I searched for the pressure at which the mean nearest-neighbour distance of SrAl2SnO6 (I-42m) is 1.9677 Å, give or take 0.0008 Å, using rigid-ion Morse in LAMMPS. The setup allows runs at 0, 2, 4 and 6 GPa, but not at any other setting.

The run at 2 GPa came first, with 1.9780 Å.

With the current value too high, and given that pressure usually brings the atoms closer together, the sensible next step was 6 GPa. It produced 1.9679 Å. With that, the target of 1.9677 Å is met within the tolerance, and the search is done.